Here is the search for an elastic constant C33 of 135.04 GPa, within 6.00 GPa, among 9 crystals that contain beryllium. Each candidate was calculated in turn with PET-OMat-S in UPET.

Here is the mean nearest-neighbour distance for each candidate, taken from earlier calculations:

```
candidate   structure  mean nearest-neighbour distance (Å)
TaBe12         I4/mmm                                2.162
ZnBe3Se2S2        R3m                                2.182
Be5Hg2TeS6        R3m                                2.209
Be2Cd3TeS4      I-4m2                                2.374
ZrBe12         I4/mmm                                2.185
MgBeCd2S4        P3m1                                2.371
Zn4Be4SeS7       P3m1                                2.203
HfBe12         I4/mmm                                2.179
YNbBe2Si2       P-3m1                                2.382
```

The guide here was a trend from earlier results for crystals that contain beryllium, in which a larger mean nearest-neighbour distance mostly comes with a lower elastic constant C33.

I started with Zn4Be4SeS7, which gave 171.58 GPa.

To bring the value down, I chose Be5Hg2TeS6, with a larger mean nearest-neighbour distance of 2.209 Å, and it gave 164.80 GPa.

Since the result was too high, I moved to a crystal with a larger mean nearest-neighbour distance, Be2Cd3TeS4 (2.374 Å), and got 91.56 GPa.

The value was below the target. Going to a smaller mean nearest-neighbour distance meant MgBeCd2S4, at 2.371 Å, which gave 115.97 GPa.

Unfortunately, the search ended without finding it. What the results and the search rule point to is a mean nearest-neighbour distance between 2.209 Å and 2.371 Å, and there is no untested candidate left in that range. The closest value was that of MgBeCd2S4, at 115.97 GPa.